Search over strain along [0001] under uniaxial stress for a wanted density of AlB2AsP2 (P3m1)

What strain along [0001] under uniaxial stress brings the density of AlB2AsP2 (P3m1) to 3.28 g/cm³, within 0.01 g/cm³? This was settled by calculations with PBE, using VASP. The answer has to be looked for among -1.2, 0, +1.2 and +2.4 %, since runs are possible at these settings only.

First, a run at 0 % was made, giving 3.34 g/cm³. It is known that stretching a crystal usually lowers its density. With the current value too high, the search was therefore moved to +1.2 %, where 3.31 g/cm³ was found.

A linear estimate from the last two runs puts the target at about +2.4 %, so the nearest setting available, +2.4 %, was used next. It gave 3.29 g/cm³. This agrees with the target of 3.28 g/cm³ within the tolerance. In total, three runs were made.